MnCoP (P-62m): the share of Mn replaced by Fe is sought at which the mean nearest-neighbour distance equals 2.243 Å within 0.003 Å. Runs use PBEsol in VASP. The available settings are limited to 0, 33.3, 66.7 and 100 %.

The search begins at 66.7 %, with a result of 2.198 Å.

The value is too low, and one run does not show the direction. A second run at 0 % gives 2.245 Å.

The target is 2.243 Å, and this result is within tolerance. The search ends after two runs.